Selection of a crystal with a required formation energy from crystals of space group Immm

The question addressed here is which of 10 crystals of space group Immm reaches a formation energy of -1.30 eV/atom, with a tolerance of 0.06 eV/atom. It is answered by calculating the formation energy with r2SCAN in GPAW, candidate by candidate.

The following table lists the candidates together with their mean atomic mass, which is already known.

| candidate | mean atomic mass (u) |
|---|---|
| CrGe2SeS2 | 56.7 |
| TiVGe2 | 61.0 |
| Sr3Al2Si2 | 53.3 |
| Sn3Se2S | 91.0 |
| HfTi2CN2 | 52.4 |
| Pb3Se2S | 135.3 |
| NbV2SnO8 | 36.8 |
| Ti4VN5 | 31.2 |
| TiVSi2 | 38.7 |
| Ge3Se2S | 68.0 |

Among crystals of space group Immm, earlier results indicate that a higher mean atomic mass mostly goes with a higher formation energy. The choice of candidates follows this trend.

1. HfTi2CN2 is taken as the starting candidate, and its formation energy is found to be -1.64 eV/atom.
2. This lies below the target. With its higher mean atomic mass of 68.0 u, Ge3Se2S is calculated next and gives -0.15 eV/atom.
3. From the last two results, a linear estimate suggests a mean atomic mass of about 56.0 u. The nearest candidate still available is CrGe2SeS2, with a mean atomic mass of 56.7 u. It returns -0.35 eV/atom.
4. That is too high, so the next candidate has a lower mean atomic mass: Sr3Al2Si2, at 53.3 u. It gives -0.49 eV/atom.

After four runs, the search is closed without a result. The rule used to select candidates, taken together with the values already computed, places the required mean atomic mass between 52.4 u and 53.3 u. No untried candidate lies in this range. Of the crystals examined, HfTi2CN2 came nearest, with -1.64 eV/atom.